Our question: at what strain along [001] under uniaxial stress does the volume per atom of Ta2O5 (Cm) reach 13.041 Å³, within 0.010 Å³? We answer it with PBE calculations in VASP. Keep in mind that we cannot pick any setting we like. Runs exist for -1.6, -0.8, 0, +0.8 and +1.6 % and nothing else.

First try: 0 %. This gives 13.164 Å³. Physics tells us that stretching a crystal usually gives it more volume. The value is too high, so we step to -0.8 %. The result is 13.106 Å³.

A linear estimate from the last two runs puts the target near -1.70 %. We take the closest setting we have, -1.6 %. The result is 13.047 Å³. The result lies within the tolerance. The search is over after three runs.

Here is the full list of runs. The order is the order of calculation.

```
strain (%)  volume per atom (Å³)
0                         13.164
-0.8                      13.106
-1.6                      13.047
```